Formation energy across crystals of space group I-4m2: finding a crystal with a set value

Problem: which of 12 crystals of space group I-4m2 has a formation energy of -1.5800 eV/atom, within 0.0500 eV/atom? The formation energy is calculated for one candidate at a time with PBEsol in Quantum ESPRESSO.

Already available for each candidate is its mean atomic mass, as listed here.

\begin{tabular}{lr}
\hline
candidate & mean atomic mass (u) \\
\hline
Mg4SbNCl2 & 38 \\
Sc2AlN3 & 26 \\
Ga7SbAs6 & 76 \\
LiZnInS2 & 50 \\
Ga2SbAs2P & 74 \\
Mg5TeS4 & 38 \\
Mg4AsNCl2 & 32 \\
MgZn2Se3 & 65 \\
HfCdAs2O8 & 47 \\
RbMnTe2 & 99 \\
VMnC & 39 \\
BeCd2Te2Se & 95 \\
\hline
\end{tabular}

Since earlier results for crystals of space group I-4m2 show that a higher mean atomic mass mostly comes with a higher formation energy, the mean atomic mass serves as a guide.

We begin with Ga2SbAs2P and obtain 0.0057 eV/atom.

Too high, then. Next is Mg4AsNCl2, whose mean atomic mass of 32 u is lower, and it yields -1.0083 eV/atom.

To bring the result down, the search picks a crystal with a lower mean atomic mass: Sc2AlN3 (26 u). It gives -1.5740 eV/atom.

Here we have found the crystal in question, and no further run is needed.